For Si3Ge3N8 (C2), the share of Si replaced by Sn is changed until the effective electron mass is 0.26 mₑ, within 0.01 mₑ. All runs are done with PBEsol in CP2K. Only the values 0, 33.3, 66.7 and 100 % can be sampled in the calculations.

We start at 0 %. The result is 0.35 mₑ. Run one used the outermost setting, and the value came out too high. The remaining settings are all on one side. The search moved to 33.3 %. This run gave 0.26 mₑ. This result lies close enough to the target of 0.26 mₑ. The search stops after two runs.